The question was at which pressure the density of GeTe (R3m) reaches 6.23 g/cm³, within 0.03 g/cm³. I answered it with PBE calculations in VASP 6.6.1. Keep in mind that the calculations can only be done at 0, 1, 2 and 4 GPa.

The first run, at 1 GPa, gave 6.08 g/cm³. With the current value too low, and given that pressure raises the density, the sensible next step was 4 GPa. It produced 6.49 g/cm³. The last two runs, joined by a straight line, point to roughly 2.1 GPa. I used 2 GPa, the closest available, and it gave 6.23 g/cm³. With that, the target of 6.23 g/cm³ is met within the tolerance, and the search is done.

In case it helps, the table below has each of these runs, in the order they were made.

| pressure (GPa) | density (g/cm³) |
|---|---|
| 1 | 6.08 |
| 4 | 6.49 |
| 2 | 6.23 |